# A hunt through crystals of four elements for a given refractive index

Which of 8 crystals of four elements has a refractive index of 1.627, within 0.030? We calculate the refractive index of one candidate at a time with PBEsol in VASP.

Earlier work has calculated the band gap for all candidates. The table lists them.

```
candidate   structure  band gap (eV)
BaSrZr2O6        Imm2            3.5
CsRbPt3S4        Fmm2            1.5
Cs2KYCl6        Fm-3m            5.1
NaLiAl2O4      C222_1            4.1
HfTiCd2O6          R3            2.4
AlGaCu2O4        Pnnm            1.5
Al2Au2SeS3         C2            1.6
Sc2TiSnO7          Cm            4.1
```

Earlier results for crystals of four elements show that those with a larger band gap mostly have a lower refractive index. This trend guides the choice of candidates. The first candidate is AlGaCu2O4, and its refractive index comes out at 2.403. That is too high, so we pick a crystal with a larger band gap: NaLiAl2O4, with 4.1 eV. It gives 1.643. This crystal fits the target, and the search finishes after two runs.